## Search over pressure for a chosen density of La2AuSi3Ge3 (Amm2)

This search determined the pressure at which the density of La2AuSi3Ge3 (Amm2) equalled 6.907 g/cm³ within 0.020 g/cm³, using PET-MAD-S 1.6 in UPET. Calculations could be carried out only at 0, 1, 2 and 4 GPa.

Starting at 0 GPa, the calculation returned 6.564 g/cm³. 2 GPa was tried next and gave 6.744 g/cm³. It had been chosen because the value was too low and because pressure raises the density. The straight line through the two most recent results crossed the target near 3.8 GPa. At 4 GPa, the nearest available setting, the result was 6.907 g/cm³. With this value inside the tolerance, the search was complete after three runs.